This section looks for a crystal among 9 crystals with the cubic perovskite structure whose density of states near the Fermi level is 0.26 states/eV per atom, within 0.01 states/eV per atom. Candidates are calculated one after another with PBEsol in PySCF. Before these calculations, the crystal structures had been relaxed with r2SCAN.

For each candidate, the table gives the mean atomic mass, which is known beforehand.

\begin{tabular}{lr}
\hline
candidate & mean atomic mass (u) \\
\hline
LaFeO3 & 49 \\
TiPbSe3 & 98 \\
SrSnSe3 & 89 \\
TiPbS3 & 70 \\
SrSnS3 & 61 \\
KPdF3 & 41 \\
KPtF3 & 58 \\
CaWO3 & 54 \\
LaTiO3 & 47 \\
\hline
\end{tabular}

Earlier results for crystals with the cubic perovskite structure show that those with a higher mean atomic mass mostly have a higher density of states near the Fermi level. This guides the choice of candidates.

1. Starting with CaWO3, the calculation gives 0.32 states/eV per atom.
2. Since the value is above the target, a candidate with a lower mean atomic mass is chosen: KPdF3, at 41 u. Its result is 0.26 states/eV per atom.

That makes it the crystal sought, and the search stops after two runs.